Finding the biaxial strain in the (001) plane that gives AlGa2As3 (Imm2) a chosen volume per atom

Task: find the biaxial strain in the (001) plane that brings the volume per atom of AlGa2As3 (Imm2) to 23.212 Å³. The result may deviate by 0.050 Å³. We compute with PBEsol in VASP 6.6.1. The search is limited to the settings -2, -1, 0, +1 and +2 %.

The search begins at 0 %. This gives 22.771 Å³. The value so far is too low. We know that stretching a crystal usually gives it more volume. The next setting is therefore +2 %. It gives 23.237 Å³. The result is close enough to 23.212 Å³. No further run is needed. Interpolated between runs, the exact target of 23.212 Å³ lies near +1.89 %.